One by one, 9 crystals of space group P4mm are calculated with vdW-DF-cx in SIESTA, with the goal of finding a density of states near the Fermi level of 0.96 states/eV per atom within 0.02 states/eV per atom. The structures used here had previously been relaxed with PBE.

For every candidate, the mean atomic mass is known in advance and is given in the following table.

| candidate | mean atomic mass (u) |
|---|---|
| TiAlCoIr | 81.50 |
| ZrHfCu6B | 73.53 |
| TiAlCoNi | 48.12 |
| ZrHfNi6B | 70.30 |
| ZrHfIr6B | 159.32 |
| Zn2GeSbP | 71.22 |
| ZrHfCo6B | 70.46 |
| TiAlCoAg | 60.41 |
| ZrHfPt6B | 161.22 |

Earlier results for crystals of space group P4mm show that those with a higher mean atomic mass mostly have a lower density of states near the Fermi level. This trend guides the choice among the candidates.

1. The first candidate is ZrHfIr6B, and its density of states near the Fermi level comes out as 0.40 states/eV per atom.
2. Since the value is too low, we move to a crystal with a lower mean atomic mass, namely Zn2GeSbP at 71.22 u. Its result is 0.32 states/eV per atom.
3. The result for Zn2GeSbP moved away from the target, against the rule of thumb, so the mean atomic mass is evidently not all that matters. The search continues. Since the value is too low, we move to a crystal with a lower mean atomic mass, namely TiAlCoNi at 48.12 u. Its result is 0.96 states/eV per atom.

The search thus ends with this crystal, which matches the target of 0.96 states/eV per atom within the tolerance. In total it took three runs.